Among 10 crystals that contain magnesium, one with a maximum zone-centre phonon frequency without LO shift of 239.0 cm⁻¹ is wanted, to within 20.0 cm⁻¹. The maximum zone-centre phonon frequency without LO shift is obtained for each candidate in turn with SevenNet-0, using SevenNet 0.13.0.

Previous calculations give the volume per atom for each of the candidates. These values are set out in the table that follows.

```json
[
  {"candidate": "LuMgScO4", "structure": "I4mm", "volume per atom (Å³)": 11.43},
  {"candidate": "MgInAsSe", "structure": "R3m", "volume per atom (Å³)": 28.45},
  {"candidate": "MgCu2SiSe2S2", "structure": "Fmm2", "volume per atom (Å³)": 20.64},
  {"candidate": "MgCd2NiO4", "structure": "P3m1", "volume per atom (Å³)": 14.57},
  {"candidate": "Mg2ScTaO6", "structure": "Pmm2", "volume per atom (Å³)": 15.23},
  {"candidate": "Mg2ZrTiO6", "structure": "R3", "volume per atom (Å³)": 11.20},
  {"candidate": "Mg3Cu5O8", "structure": "Pm", "volume per atom (Å³)": 11.88},
  {"candidate": "MgFeCo2", "structure": "Heusler", "volume per atom (Å³)": 12.43},
  {"candidate": "CaMgAsCl", "structure": "Pmm2", "volume per atom (Å³)": 25.24},
  {"candidate": "Mg4ZnCdO6", "structure": "P-3m1", "volume per atom (Å³)": 10.38}
]
```

Earlier results for crystals that contain magnesium show that those with a larger volume per atom mostly have a lower maximum zone-centre phonon frequency without LO shift. This trend, which holds for crystals that contain magnesium, guides the choice of candidates.

Beginning with Mg2ZrTiO6, the result is 660.7 cm⁻¹. This is too high, so the next candidate has a larger volume per atom: CaMgAsCl, with 25.24 Å³. It gives 298.1 cm⁻¹. A linear estimate based on the last two results puts the required volume per atom at about 27.53 Å³. The nearest candidate left is MgInAsSe, with 28.45 Å³, and the calculation gives 247.7 cm⁻¹. This crystal matches the target within the tolerance and is the one sought.